Tuning the band gap of WMoTeSe3 (P3m1) by adjusting the strain along [11-20] under uniaxial stress

For WMoTeSe3 (P3m1), the aim is a band gap of 0.601 eV within 0.008 eV. The strain along [11-20] under uniaxial stress is varied, and each setting is calculated with rev-vdW-DF2 in CP2K. The calculations are restricted to the following settings: -2.25, -1.5, -0.75 and 0 %.

Starting at −2.25 %, we obtain 0.766 eV. With the first run at the extreme setting and its value too high, there is no room to move outward. The search proceeds with −0.75 % and obtains 0.654 eV. From a straight line through the latest two values, the target falls at roughly −0.04 %. Running the nearest setting, 0 %, gives 0.600 eV. The result is close enough to the target of 0.601 eV, and the search stops after three runs.